# Determination of the pressure that yields a prescribed volume per atom in Cd3Ni4Ge3 (P2/m)

For Cd3Ni4Ge3 (P2/m), the pressure giving a volume per atom of 14.7 Å³ within 0.1 Å³ is searched for, using PBEsol as implemented in VASP. The settings considered here are restricted to 0, 5, 10, 15 and 20 GPa.

The first run, at 0 GPa, yields 15.3 Å³.

It is known that pressure lowers the volume per atom. With the current value too high, the calculation was therefore repeated at 5 GPa, which yielded 14.8 Å³. The target is thus reached within the tolerance, and the search was completed after two runs.